Exercise: choosing from crystals that contain titanium by elastic constant C11

Out of 12 crystals that contain titanium, the aim was to find one with an elastic constant C11 of 359.3 GPa, allowing 10.0 GPa. Candidates were calculated one after another with PET-OMat-S in UPET.

The volume per atom of each candidate was already known from earlier calculations and is listed below.

```
candidate,structure,volume per atom (Å³)
TiInN2,P4/mmm,11.473
TiTaCrN3,P-3m1,9.708
Ti2SiC,R-3m,13.102
TiTaC,P3m1,13.549
TiNb2Cu6Pt,P4mm,13.991
Ti3NbC4,P-43m,13.564
TiSn3Te4S4,R3m,28.898
TiInAs2,P3m1,27.106
TiMo,CsCl type,15.782
TiCo6Si6,P6/mmm,11.746
Ti2NbCN2,I4mm,10.361
TiMoN2,P4/mmm,9.857
```

Among crystals that contain titanium, earlier results showed that the elastic constant C11 was mostly lower where the volume per atom was larger. The search followed this trend.

The first candidate was Ti2SiC, whose elastic constant C11 came out as 281.2 GPa.

The value lay below the target, so the search moved to a smaller volume per atom. For TiMoN2, with 9.857 Å³, the calculation gave 408.4 GPa.

From the last two results, a linear estimate gave a volume per atom of about 11.110 Å³. Of those not yet calculated, TiInN2 was nearest at 11.473 Å³. It gave 366.1 GPa.

With the value inside the tolerance around the target of 359.3 GPa, this crystal was the answer, found after three runs.